**SiO2 (P3_121): finding the pressure that gives the wanted minimum direct gap**

The task: find the pressure at which SiO2 (P3_121) has a minimum direct gap of 8.60 eV, within 0.02 eV. We use HSE06@PBE in GPAW 26.7.0 for each run. The structures used here come from an earlier relaxation with LDA. Keep the available settings in mind. They are 0, 3, 6, 9 and 12 GPa, and nothing in between.

The first run, at 6 GPa, gives 8.44 eV. We are below the target, but one run gives no direction. The second run, at 0 GPa, gives 8.15 eV.

Using a straight line through the last two runs, we expect the target near 9.3 GPa. The closest setting is 9 GPa, and it gives 8.55 eV. Right direction, not far enough. We continue to 12 GPa and get 8.66 eV. Neither 9 GPa nor 12 GPa gives a result within the tolerance. These two settings sit next to each other, and 8.60 eV lies between what they give. So there is no setting left to try. The nearest result comes from 9 GPa: 8.55 eV. Joining the two results with a straight line gives about 10.4 GPa for the target.